A search by net spin moment per atom among crystals that contain vanadium

Question: which of 12 crystals that contain vanadium has a net spin moment per atom of 0.156 μB, within 0.020 μB? The net spin moment per atom is calculated with r2SCAN in VASP 6.6.1, one candidate at a time. The crystal structures were relaxed beforehand with a different method, PBEsol. Each candidate has a known density of states near the Fermi level from earlier work. The values are these:

| candidate | structure | DOS within 0.2 eV of the Fermi level (states/eV per atom) |
|---|---|---|
| HfVO4 | P4/mmm | 0.12 |
| VAgSeO | Pmm2 | 0.36 |
| VAlFeCo | F-43m | 0.53 |
| V3Te2Se | P-6m2 | 0.72 |
| VTeO | Cmmm | 0.46 |
| VPd3 | I4/mmm | 0.75 |
| VC | WC type | 0.36 |
| ZrHfVSe6 | P3m1 | 0.31 |
| VMnAl2B2 | Amm2 | 0.28 |
| VFeC | P3m1 | 0.68 |
| TiVO4 | I-4m2 | 0.50 |
| ScVAs2 | R-3m | 0.82 |

Among crystals that contain vanadium, earlier results link the two properties. When the density of states near the Fermi level is higher, the net spin moment per atom is mostly larger. The choice follows this.

1. The first candidate is VC. Its net spin moment per atom comes out at 0.403 μB.
2. Too high. Next comes a crystal with a lower density of states near the Fermi level, HfVO4 (0.12 states/eV per atom). Result: 0.167 μB.

The tolerance is met, so this is the crystal we wanted.